Using GPAW with r2SCAN+D3(BJ), we search for the pressure that brings the volume per atom of Ca (fcc) to 39.1 Å³ within 0.4 Å³. The accessible settings are restricted to 0, 1.5, 3 and 6 GPa.

Starting at 0 GPa gives 42.3 Å³.

With the value too high, the next step follows from physics: pressure lowers the volume per atom. Hence 1.5 GPa, giving 39.3 Å³. This is within tolerance of the target, and no further runs are needed.